# Progress on adjusting pressure to bring the lattice parameter c of NiIrRu2Si8 (R3m) to a target value

Using PET-OMAD-S in UPET, we search for the pressure that brings the lattice parameter c of NiIrRu2Si8 (R3m) to 40.13 Å, accepting any result within 0.04 Å. Only the settings 0, 5, 10, 15 and 20 GPa are available for runs.

At 0 GPa, the starting point, the result is 40.99 Å. Our current value was too high. Physics helps here: pressure usually shortens the lattice parameters. That fixes the side of the next setting, 5 GPa, and the run there gave 40.70 Å. The last two runs define a straight line that crosses the target at about 14.8 GPa. At 15 GPa, the closest setting we can use, the result is 40.20 Å. The direction was right, but the step was too short. At 20 GPa, further along, the result is 40.01 Å. The target of 40.13 Å lies between the results for 15 GPa and 20 GPa, which are neighbouring settings, but neither result falls within the tolerance. The closest is 15 GPa, at 40.20 Å. A straight line between the two results reaches the target at about 16.8 GPa.